The task is to find the biaxial strain in the (0001) plane at which GaIn3Se3S (P3m1) has a band gap of 0.278 eV, within 0.020 eV, using PBE+D3(BJ) in GPAW 26.7.0. Calculations are available only at the following settings: -1.6, -0.8, 0 and +0.8 %.

A first run is made at 0 %. It gives 0.429 eV. The value is too high. With only one run the direction is unknown, so a second run follows at +0.8 %, giving 0.279 eV. With this value inside the tolerance, the search is complete after two runs.